### Matching a prescribed formation energy within crystals of space group Pm

Calculations with PBEsol in VASP, carried out for one candidate at a time, are used to find which of 11 crystals of space group Pm has a formation energy of −0.654 eV/atom within 0.100 eV/atom. The table below lists the volume per atom of each candidate, taken from earlier calculations.

```
candidate,volume per atom (Å³)
In2AsP,26.787
SiGeSn2,27.799
Al5Ga2In3As10,24.371
NiIr3Si3Ge,13.993
TaSbO5,13.784
Ca2BrCl3,28.464
MgSiGeSnN4,12.625
ZrWO5,13.696
ZrHf3CN3,11.686
ZrTaW2Si4,15.054
ZrHf2SnO8,11.521
```

The choice of candidates rests on a trend seen in earlier results for crystals of space group Pm, where a larger volume per atom mostly comes with a higher formation energy.

The first candidate is Al5Ga2In3As10, with a formation energy of −0.321 eV/atom. Since the result is too high, ZrTaW2Si4 is chosen next for its smaller volume per atom (15.054 Å³). Its calculation yields −0.345 eV/atom. A result above the target calls for a crystal with a smaller volume per atom. The next candidate, ZrWO5 (13.696 Å³), gives −2.668 eV/atom. A straight line through the last two results places the target at a volume per atom of about 14.873 Å³. Of the remaining candidates, NiIr3Si3Ge comes closest (13.993 Å³) and gives −0.614 eV/atom. The result matches the target of −0.654 eV/atom within the tolerance, so this is the crystal that was looked for.